**Degree of spin polarisation near the Fermi level across crystals that contain hafnium: finding a suitable candidate**

The task is to find which of 13 crystals that contain hafnium has a degree of spin polarisation near the Fermi level of 58 %, within 4 %. The degree of spin polarisation near the Fermi level is computed with PBEsol in GPAW, one candidate at a time. We already have the mean atomic mass for all candidates, as listed here.

```json
[
  {"candidate": "HfRuPb2O6", "structure": "Fm-3m", "mean atomic mass (u)": 79.0},
  {"candidate": "HfRuSn2O6", "structure": "C2/m", "mean atomic mass (u)": 61.3},
  {"candidate": "HfRuSn2O6", "structure": "P4/mmm", "mean atomic mass (u)": 61.3},
  {"candidate": "HfCo2Pt2", "structure": "I4/mmm", "mean atomic mass (u)": 137.3},
  {"candidate": "ScHfFe4", "structure": "F-43m", "mean atomic mass (u)": 74.5},
  {"candidate": "SrCaHfRuO6", "structure": "I-4", "mean atomic mass (u)": 50.3},
  {"candidate": "Hf2VNi", "structure": "P4/mmm", "mean atomic mass (u)": 116.7},
  {"candidate": "HfV2O6", "structure": "C2", "mean atomic mass (u)": 41.8},
  {"candidate": "CaHfFe2O6", "structure": "R32", "mean atomic mass (u)": 42.6},
  {"candidate": "HfCo3P2", "structure": "P6/mmm", "mean atomic mass (u)": 69.5},
  {"candidate": "Ba2HfRuO6", "structure": "P4/mmm", "mean atomic mass (u)": 65.0},
  {"candidate": "Cs2HfVBr6", "structure": "P-3m1", "mean atomic mass (u)": 97.5},
  {"candidate": "HfTiF6", "structure": "Fm-3m", "mean atomic mass (u)": 42.5}
]
```

Earlier results for crystals that contain hafnium show that those with a higher mean atomic mass mostly have a lower degree of spin polarisation near the Fermi level. We use this to guide the choice of the next candidate. The first candidate is HfCo3P2, and its degree of spin polarisation near the Fermi level comes out at 18 %. That is below the target, so the next candidate should have a lower mean atomic mass: HfV2O6, whose mean atomic mass is 41.8 u. It gives 87 %. The last two results, joined by a straight line, indicate a mean atomic mass of about 53.4 u. The next candidate is therefore SrCaHfRuO6, whose mean atomic mass of 50.3 u is closest, and the calculation gives 96 %. SrCaHfRuO6 went the wrong way, contrary to the rule of thumb. Clearly the mean atomic mass does not decide everything here, and we carry on. To bring the value down toward the target, we try a higher mean atomic mass. Ba2HfRuO6, at 65.0 u, gives 8 %. Too low. We move to a crystal with a lower mean atomic mass, namely HfRuSn2O6 (C2/m) (61.3 u), which gives 61 %. That result is within the tolerance, so this crystal is the one sought.